Among 12 crystals that contain strontium, which one has an effective electron mass of 0.42 mₑ, within 0.04 mₑ? To answer this, we calculate the effective electron mass with PBE+D3 in CP2K, one candidate after another.

The minimum direct gap of each candidate is known from earlier calculations. The values are listed below.

\begin{tabular}{lr}
\hline
candidate & minimum direct gap (eV) \\
\hline
SrMg2N2 (P-3m1) & 1.64 \\
Sr3CdF8 (C2/m) & 4.87 \\
SrSbSe3 (R-3) & 1.39 \\
SrCaI2F2 (R-3m) & 3.96 \\
SrBiSbO6 (P312) & 1.65 \\
SrO (rock salt) & 3.37 \\
Sr3PbF8 (C2/m) & 5.36 \\
SrCaO2 (P-6m2) & 3.33 \\
Sr4P2O (I4/mmm) & 1.34 \\
SrCa2SnF8 (P4mm) & 3.83 \\
SrPbI2F2 (R-3m) & 3.10 \\
SrLi4Se2I2 (P4/mmm) & 2.24 \\
\hline
\end{tabular}

Earlier results for crystals that contain strontium show a pattern. Those with a larger minimum direct gap mostly have a larger effective electron mass. This guides the choice of candidates. The first candidate is SrMg2N2. Its effective electron mass comes out as 0.18 mₑ. The value is too low. A larger minimum direct gap is called for, so SrLi4Se2I2 comes next (2.24 eV). The result is 0.47 mₑ. Too high. We move to a smaller minimum direct gap and select SrBiSbO6, with 1.65 eV. There the value is 0.41 mₑ. With this result the target is met. The search ends here.